My goal was to find, among 14 crystals that contain cadmium, one whose longitudinal speed of sound comes to 2.73 km/s within 0.09 km/s. I ran PET-MAD-S 1.6 calculations in UPET 0.3.1 for one candidate at a time. Here are the candidates with their mean atomic mass, which I had beforehand:

```
candidate       structure  mean atomic mass (u)
Zn4CdSe2S3            R3m                    63
CdSe             wurtzite                    96
CdCu2GeS4              P1                    55
Cd2Sn2Bi3Sb            C2                   151
Zn2Cd2TeSe2S         P3m1                    84
CdHg3Te4            P-43m                   153
Mg2Cd2Te3Se           R3m                    92
Cd3HgPb2Te4Se2         Cm                   135
Zn2CdHg2S5           Imm2                    80
CsCdIF2              Pmmm                    82
Cd3HgTe4            P-43m                   131
NaCdSi             P4/nmm                    54
ZrCdAu6Se6             R3                   133
MgCd3O4             Pm-3m                    53
```

Among crystals that contain cadmium, a higher mean atomic mass has mostly gone with a lower longitudinal speed of sound in earlier results. I let that steer which candidate to try.

I began with Zn4CdSe2S3 and found a longitudinal speed of sound of 4.60 km/s.

That was too high. I tried ZrCdAu6Se6 next, with a mean atomic mass of 133 u, which is higher, and found 2.42 km/s.

The last two points, on a straight line, suggest a mean atomic mass of about 123 u. Among those left, Cd3HgTe4 is nearest with 131 u. It came out at 2.79 km/s.

So this one fits, and I did not need to look further.